Searching among crystals of three elements for a given Debye temperature

The goal is a crystal with a Debye temperature of 405 K, within 20 K, from among 10 crystals of three elements. Each candidate is computed separately using PBE in VASP 6.6.1. For each candidate, the volume per atom is already available from previous calculations.

| candidate | structure | volume per atom (Å³) |
|---|---|---|
| Ti4CN3 | Pm-3m | 9.72 |
| Ta2Nb3N5 | P-6m2 | 10.94 |
| SiSn3O8 | R-3 | 10.44 |
| MnSnO4 | Cmmm | 11.07 |
| CoNiCu | I4mm | 11.25 |
| Li2TlPb | Heusler | 22.01 |
| Na4ClF3 | Pm-3m | 16.08 |
| LiMg2Ag3 | P-3m1 | 17.80 |
| ZnHg2Te3 | Imm2 | 34.24 |
| Zn3CdO4 | Pm-3m | 11.24 |

Earlier results for crystals of three elements show that those with a larger volume per atom mostly have a lower Debye temperature. This guides the choice.

1. The search starts with MnSnO4, which gives 571 K.
2. A value above the target calls for a larger volume per atom. The choice is Na4ClF3, whose volume per atom is 16.08 Å³, and its result is 399 K.

The search is complete. This crystal is the one that was looked for.